# Selecting one of the crystals that contain gallium by band gap

I looked among 13 crystals that contain gallium for a band gap of 2.53 eV, within 0.10 eV. The band gap was calculated for one candidate after another, with WC in SIESTA. All calculations start from structures that I relaxed earlier with PBEsol. I already had the mean atomic mass for each candidate, as given below.

| candidate | mean atomic mass (u) |
|---|---|
| Al2GaN3 (P3m1) | 27.6 |
| Ga2O3 (R-3c) | 37.5 |
| Al2Ga3Bi2As3 (R3m) | 90.6 |
| GaMo3 (Pm-3n) | 89.4 |
| Y2GaRe4GeC2 (Amm2) | 108.9 |
| Sc2GaN3 (I4/mmm) | 33.6 |
| Ga2CdGeN4 (I-4) | 47.6 |
| YGa2InN4 (R3m) | 49.9 |
| MgAlGaO4 (R3m) | 26.4 |
| Al3GaIn2P6 (P31m) | 47.2 |
| MnGaNi2 (I4/mmm) | 60.5 |
| Mn3Ga (P6_3/mmc) | 58.6 |
| AlGaO3 (R3c) | 28.9 |

I relied on a trend seen in earlier results for crystals that contain gallium: where the mean atomic mass is higher, the band gap mostly falls. A first run for Ga2CdGeN4 gives 0.95 eV. Too low, so I looked for a lower mean atomic mass and took MgAlGaO4 (26.4 u). The result is 2.89 eV. A straight line through the last two results puts the target at a mean atomic mass of about 30.3 u. Of the remaining candidates, AlGaO3 comes nearest, at 28.9 u. It gives 3.85 eV. Here the result for AlGaO3 went against the rule of thumb, away from the target. Since the mean atomic mass does not settle it, the search continues. Since the result is too high, the next candidate has a higher mean atomic mass. I chose Al3GaIn2P6 (47.2 u), which gives 1.44 eV. The linear estimate from the last two results is a mean atomic mass of about 38.9 u. Among the remaining crystals, Ga2O3 with 37.5 u is nearest, and its result is 2.59 eV. This is the crystal sought, with a value that matches 2.53 eV within the tolerance.